Calculations with rev-vdW-DF2 in VASP determine at which biaxial strain in the (0001) plane the volume per atom of FeI2 (CdI2 type) reaches 31.19 Å³ within 0.06 Å³. Computations were restricted to 0, +1, +2 and +3 %.

Starting at 0 %, the result is 29.98 Å³. The result is too low. It is known that stretching a crystal usually gives it more volume, which points to +1 %. The run at +1 % gives 30.39 Å³. A linear estimate from the last two runs puts the target at about +3.0 %. The nearest setting available is +3 %, which gives 31.18 Å³. The target of 31.19 Å³ is thus met within tolerance, after three runs.